We determine at what pressure the volume per atom of Al2AgSn2Sb (P-6m2) comes to 21.68 Å³ within a tolerance of 0.09 Å³. The calculations are carried out with PBE+D3 in CP2K 2026.2. Within the present set of calculations, the setting can take only the values 0, 1.5, 3 and 6 GPa, and values in between are not accessible.

A first calculation at 0 GPa gives a value of 22.66 Å³. As the current result is too high and pressure lowers the volume per atom, the search continues on the side this indicates, with 3 GPa. That run gives 21.64 Å³. The target of 21.68 Å³ is thus met within the tolerance, which concludes the search.